Which of the crystals that contain manganese reaches the wanted longitudinal speed of sound

The aim is to find, among 9 crystals that contain manganese, one with a longitudinal speed of sound of 4.9 km/s, within 0.1 km/s. Candidates are calculated one after another with SevenNet-l3i5 in SevenNet 0.13.0. The table below gives the mean nearest-neighbour distance of every candidate, taken from earlier calculations.

```
candidate	structure	mean nearest-neighbour distance (Å)
Mn8Ru4Si3Ge	P-43m	2.51
MnGa2O4	spinel	2.04
Mn4N	Pm-3m	2.03
MnBe3Se4	P-43m	2.32
Mn2CoO3	P-3m1	2.20
MnRu5Sn6	C2/m	2.66
Mn3Zn4Pt	Cmmm	2.65
MnFeNi2	P-6m2	2.44
Mn2AlInCd2Cu2	P4mm	2.72
```

Earlier results for crystals that contain manganese show that those with a larger mean nearest-neighbour distance mostly have a lower longitudinal speed of sound. This guides the choice of the next candidate.

First comes Mn3Zn4Pt, with a longitudinal speed of sound of 3.8 km/s. That is too low, so the next candidate has a smaller mean nearest-neighbour distance: MnFeNi2, with 2.44 Å. It gives 5.8 km/s. Joining the last two results by a straight line suggests a mean nearest-neighbour distance of about 2.53 Å. Mn8Ru4Si3Ge, at 2.51 Å, is the nearest remaining candidate and gives 5.7 km/s. No match was found. Judging by the results so far and the rule behind the search, the mean nearest-neighbour distance of the wanted crystal should lie between 2.51 Å and 2.65 Å. No candidate left to try has a mean nearest-neighbour distance in that interval. The closest was Mn8Ru4Si3Ge, at 5.7 km/s.